**Crystals that contain tantalum selected by density of states near the Fermi level**

Among 10 crystals that contain tantalum, one with a density of states near the Fermi level of 0.19 states/eV per atom within 0.03 states/eV per atom is sought. Candidates are calculated one after another using PBEsol in ABINIT 10.8.3. The mean nearest-neighbour distance of every candidate is known from earlier calculations and is given in the following table.

| candidate | structure | mean nearest-neighbour distance (Å) |
|---|---|---|
| TaNbP2 | P-6m2 | 2.52 |
| TaMoN | P4/nmm | 2.17 |
| TaSi2 | P6_222 | 2.57 |
| TaAl6Cu | P4/mmm | 2.74 |
| TaMo | CsCl type | 2.77 |
| TaNb | CsCl type | 2.84 |
| TaNb2W | F-43m | 2.80 |
| Ta3Al5 | P4/mmm | 2.79 |
| TaCo6W | P-6m2 | 2.45 |
| TaN | wurtzite | 1.96 |

In earlier work on crystals that contain tantalum, crystals with a larger mean nearest-neighbour distance were mostly found to have a higher density of states near the Fermi level. The search uses this tendency to select candidates. Calculated first, TaNb has a density of states near the Fermi level of 1.45 states/eV per atom. As the result exceeds the target, the next candidate has a smaller mean nearest-neighbour distance. This is TaN, at 1.96 Å, which gives 0.21 states/eV per atom. This crystal thus meets the target of 0.19 states/eV per atom within the tolerance and ends the search after two runs.